Among 12 crystals that contain molybdenum, I searched for the one whose maximum zone-centre phonon frequency without LO shift is 469 cm⁻¹, with a tolerance of 5 cm⁻¹. I calculated the maximum zone-centre phonon frequency without LO shift for each candidate in turn using r2SCAN+D3(BJ) in the unnamed plane-wave code. The following table shows the mean nearest-neighbour distance of the candidates, as known from earlier calculations.

| candidate | mean nearest-neighbour distance (Å) |
|---|---|
| MoS2 (R3m) | 2.4004 |
| TaMoSe2S2 (P-6m2) | 2.4945 |
| MoSeS (R3m) | 2.4446 |
| MoTeS (R3m) | 2.5184 |
| Mo4Se3S5 (P3m1) | 2.4430 |
| MoS2 (P6_3/mmc) | 2.4004 |
| WMoSe2S2 (Cm) | 2.4427 |
| WMo3Se8 (P-6m2) | 2.5256 |
| WMoSe3S (Pmn2_1) | 2.4660 |
| WMoSe2S2 (P-6m2) | 2.4661 |
| MoSiC2 (P6_3mc) | 1.9228 |
| MoSe2 (P6_3/mmc) | 2.5248 |

My choice was guided by a trend in earlier results for crystals that contain molybdenum: those with a larger mean nearest-neighbour distance mostly have a lower maximum zone-centre phonon frequency without LO shift.

The first candidate I calculated was WMo3Se8, and its maximum zone-centre phonon frequency without LO shift came out as 357 cm⁻¹. Because the result was too low, I looked for a smaller mean nearest-neighbour distance and chose MoS2 (R3m) at 2.4004 Å. I got 471 cm⁻¹. I took this crystal as the answer, having made two runs.